The share of Ge replaced by Si at which Ge3Sn (P3m1) has a volume per atom of 23.519 Å³ (tolerance 0.100 Å³) is determined from a series of r2SCAN calculations with GPAW. Calculations are available only at 0, 11.1, 55.6, 88.9 and 100 %.

Starting at 11.1 %, the value obtained is 25.474 Å³.

Above target, direction unknown. A second run at 55.6 % gives 24.475 Å³.

By a linear estimate from the two latest runs, the target lies at about 98 %. The run is made at 100 %, the nearest possible setting, and gives 23.497 Å³.

This satisfies the tolerance for the target value 23.519 Å³, and the search ends after three runs.